### Adjusting the maximum zone-centre phonon frequency without LO shift of SiC (Amm2) by varying the biaxial strain in the (001) plane

The aim of this experiment is to find the biaxial strain in the (001) plane at which SiC (Amm2) has a maximum zone-centre phonon frequency without LO shift of 849.1 cm⁻¹, with a tolerance of 2.0 cm⁻¹. The runs use PBEsol in VASP 6.6.1. Calculations are available only at the following settings: 0, +1, +2 and +3 %.

Run 1 is made at 0 %. It gives 887.4 cm⁻¹. The value obtained at the extreme setting used first is too high. This leaves only the settings on one side to be examined, beginning with +1 %, for which the calculation gives 874.1 cm⁻¹. Assuming a straight-line dependence through the last two runs, the target would be met at about +2.9 %. At +3 %, the nearest available setting, the result is 848.1 cm⁻¹. With this the target of 849.1 cm⁻¹ is met within the tolerance, and the search is complete.